### Finding the biaxial strain in the (0001) plane that gives Sr6GaN5 (P6_3/mcm) a prescribed volume per atom

The question to be answered is at which biaxial strain in the (0001) plane the volume per atom of Sr6GaN5 (P6_3/mcm) reaches 21.6 Å³, within 0.1 Å³. It is answered by calculations with SevenNet-l3i5+D3(BJ) in SevenNet. The settings at which a calculation may be performed are restricted to 0, +1, +2 and +3 %.

A starting value of 20.6 Å³ is obtained at 0 %. The next setting is fixed by the observation that stretching a crystal usually gives it more volume. As the present value is too low, the run is made at +1 %. It gives 20.9 Å³.

The linear estimate from the last two runs is about +3.3 %. Since +3 % is the nearest available setting, it is chosen, and it gives 21.6 Å³. This value is accepted, as it lies within the tolerance of the target.

For reference, every run is summarized below in the order of execution.

| strain (%) | volume per atom (Å³) |
|---|---|
| 0 | 20.6 |
| 1 | 20.9 |
| 3 | 21.6 |